# Adjustment of biaxial strain in the (0001) plane to reach a set Fermi velocity for CuPt (R-3m)

This search determined the biaxial strain in the (0001) plane at which the Fermi velocity of CuPt (R-3m) equalled 7.66 ×10⁵ m/s within 0.03 ×10⁵ m/s, using PBEsol in GPAW 26.7.0. Calculations could be carried out only at -1, -0.5, 0, +0.5 and +1 %.

A first calculation at 0 % yielded 7.50 ×10⁵ m/s. The result was too low, and by itself it could not show the direction to take. A run at +1 % followed and gave 7.14 ×10⁵ m/s.

The straight line through the two most recent results crossed the target near -0.44 %. At -0.5 %, the nearest available setting, the result was 7.66 ×10⁵ m/s. This met the tolerance, and the search stopped after three runs.